Searching films with (001) faces that contain tin for a crystal with the surface energy I need

Here 13 films with (001) faces that contain tin are screened for a surface energy of 0.751 J/m², with a tolerance of 0.030 J/m², by calculating one candidate after the other with PET-OMat-S in UPET. Earlier calculations already give the mean nearest-neighbour distance for every candidate, as listed here:

```
candidate        crystal structure    film  mean nearest-neighbour distance (Å)
RhSn(001)                    P2_13   7.7 Å                               2.6688
SnSe(001)                rock salt  15.1 Å                               2.8862
Ni3Sn2Bi2(001)                C2/m  10.4 Å                               2.5977
SnSb(001)                rock salt  12.4 Å                               2.9680
Cu3Sn(001)                    Pmmn   9.6 Å                               2.5974
CuAgAu2Sn2(001)               Immm  20.3 Å                               2.8001
Ni2AuSn(001)                  Cmcm   6.5 Å                               2.6230
Sn(001)                   I4_1/amd  11.1 Å                               3.0353
SnTe(001)                rock salt   9.4 Å                               3.1078
CuAgSn(001)                 I4/mmm  18.9 Å                               2.7423
Na4SnS4(001)               P-42_1c   3.5 Å                               2.5910
PtSn4(001)                    Ccce   9.8 Å                               2.7104
Ga2Ni3Sn2(001)                C2/m   4.9 Å                               2.4644
```

Earlier results for films with (001) faces that contain tin show that those with a larger mean nearest-neighbour distance mostly have a lower surface energy, which helps guide the choice of the next candidate.

The search begins with CuAgSn(001), for which the surface energy is 0.464 J/m². As the result lies below the target, the search continues with Na4SnS4(001), where the mean nearest-neighbour distance is smaller at 2.5910 Å, and obtains 0.296 J/m². For Na4SnS4(001) the value went the wrong way despite the rule of thumb, which shows that the mean nearest-neighbour distance alone does not decide the outcome. Even so, the search goes on. Being too low, this calls for a candidate with a mean nearest-neighbour distance that is smaller. Ga2Ni3Sn2(001), at 2.4644 Å, gives 0.727 J/m². This is the one we were after, which ends the search after three runs.